At which strain along [100] under uniaxial stress does the band gap of P2Se3 (P2_1/c) reach 0.85 eV, within 0.01 eV? Calculations with revPBE+D3(BJ) in CP2K answer this. Prior to these runs, each structure was relaxed with PBE+D3(BJ). The possible settings are -1.2, 0, +1.2 and +2.4 %, and no others.

The run at 0 % comes first and gives 0.81 eV.

This falls short of the target, but a single run cannot show the direction. At −1.2 %, the second run yields 0.85 eV.

The result is within tolerance, which ends the search after two runs.